Here I determine, with PBEsol calculations in VASP, the pressure at which CsGaO2 (Fd-3m) has a volume per atom of 16.24 Å³ within 0.10 Å³. The available settings are 0, 5, 10 and 15 GPa, and I have no runs between them.

At 0 GPa, the first result is 18.53 Å³. So far the result is too high, and pressure lowers the volume per atom. I therefore tried 10 GPa next and got 16.88 Å³. The last two runs, joined by a straight line, point to about 13.9 GPa. I take 15 GPa as the nearest setting and obtain 16.28 Å³. That is close enough to the target of 16.24 Å³, and the search ends here.